# Thickness of a film with (100) faces as a control parameter for the work function of VO2 (rutile)

For VO2 (rutile), we look for the thickness of a film with (100) faces that gives a work function of 5.71 eV, accepting a deviation of 0.01 eV. The runs are done with Quantum ESPRESSO 7.5 at the PBEsol level. No settings other than 4.5, 6.8, 9.1 and 11.3 Å can be used for a run.

The starting point is 6.8 Å, with a result of 5.68 eV.

This is too low, and one point alone does not tell us which way to move. The second run, at 9.1 Å, gives 5.71 eV.

The target is reached within the tolerance after two runs, and the search is complete.